Finding the thickness of a film with (001) faces at which ThGeO4 (I4_1/a) reaches a target minimum direct gap

The task is to find the thickness of a film with (001) faces at which ThGeO4 (I4_1/a) has a minimum direct gap of 4.549 eV, to within 0.004 eV. Calculations with r2SCAN+D3(BJ)-ATM, performed in the unnamed plane-wave code, provide the answer. Only the settings 5.7, 8.6, 11.5 and 14.3 Å can be used in the calculations.

The first run, at 11.5 Å, gives 4.536 eV. The value is below the target, and one run alone does not indicate the direction of change. A second run at 5.7 Å gives 4.429 eV. Since the previous step led away from the target, the next calculation is made at 14.3 Å, with the result 4.547 eV. At 14.3 Å the value of 4.547 eV is close enough to the target, and the search is complete.